**Finding the pressure that gives VMo4Si10 (I4/mmm) a target mean nearest-neighbour distance**

The mean nearest-neighbour distance of VMo4Si10 (I4/mmm) depends on the pressure. Which pressure gives 2.534 Å, within 0.001 Å? PET-OMAD-S calculations in UPET 0.3.1 are used to find out. Runs are available only at 0, 2.5, 5 and 7.5 GPa.

The first run is at 5 GPa. It gives 2.543 Å. So far the value is too high. The search moves to 7.5 GPa because pressure usually brings the atoms closer together. Result: 2.534 Å. This is within the tolerance. The search ends.